We wanted to find the pressure at which the density of GdZn (CsCl type) came to 8.235 g/cm³, within 0.010 g/cm³, and answered this with r2SCAN calculations in VASP 6.6.1. Runs could be carried out only at 0, 0.5, 1 and 1.5 GPa, so the search was restricted to these settings.

At 0 GPa, the first calculation gave 8.038 g/cm³. The result so far was too low. Since pressure raises the density, the next run used 0.5 GPa, which gave 8.105 g/cm³. According to a straight line through the two latest points, the target lay near 1.47 GPa. A run at 1.5 GPa, as close to this as possible, gave 8.233 g/cm³. This was within the tolerance of the target, and the search ended after three runs.